## Finding a target substitution energy among rhenium-doped crystals

Goal: which of 12 rhenium-doped crystals has a substitution energy of 4.0 eV, within 0.2 eV? Substitution energy calculated one candidate at a time, with PBEsol in the unnamed plane-wave code.

Earlier calculations give the distance to the site's neighbours of each candidate. They are listed below.

\begin{tabular}{lrrr}
\hline
candidate & crystal structure & defect & mean distance to neighbours (Å) \\
\hline
MnAl12 & Im-3 & Re-doped, cell of 52 atoms & 2.6957 \\
Ni & fcc & Re-doped, cell of 27 atoms & 2.4613 \\
W2B & I4/mcm & Re-doped, cell of 24 atoms & 2.7423 \\
FeNi3 & Cu3Au type & Re-doped, cell of 32 atoms & 2.5024 \\
GeTe & R3m & Re-doped, cell of 54 atoms & 2.7172 \\
CdS & zinc blende & Re-doped, cell of 32 atoms & 2.2616 \\
HfN & rock salt & Re-doped, cell of 32 atoms & 2.2448 \\
MoP & WC type & Re-doped, cell of 36 atoms & 2.4327 \\
GaP & zinc blende & Re-doped, cell of 32 atoms & 2.2763 \\
SnS2 & Fd-3m & Re-doped, cell of 24 atoms & 2.3858 \\
Nb3W & Pmmm & Re-doped, −0.8\% biaxial strain in the (100) plane, cell of 32 atoms & 2.7611 \\
InAs & zinc blende & Re-doped, cell of 32 atoms & 2.3830 \\
\hline
\end{tabular}

Earlier results on rhenium-doped crystals: as the distance to the site's neighbours rises, the substitution energy mostly falls. A larger distance to the site's neighbours usually means a lower substitution energy. This guides which candidate to try.

Started with Re-doped InAs. Got 3.0 eV.

Under target, so smaller distance to the site's neighbours next. Candidate Re-doped GaP, distance to the site's neighbours 2.2763 Å. Result: 2.5 eV.

Wrong direction with Re-doped GaP, despite its distance to the site's neighbours. Keep searching. Under target, so smaller distance to the site's neighbours next. Candidate Re-doped HfN, distance to the site's neighbours 2.2448 Å. Result: 4.9 eV.

Linear estimate for distance to the site's neighbours: 2.2566 Å. Re-doped CdS is closest among those left, with 2.2616 Å. Value 4.1 eV.

This crystal is the one we wanted. Search done after four runs.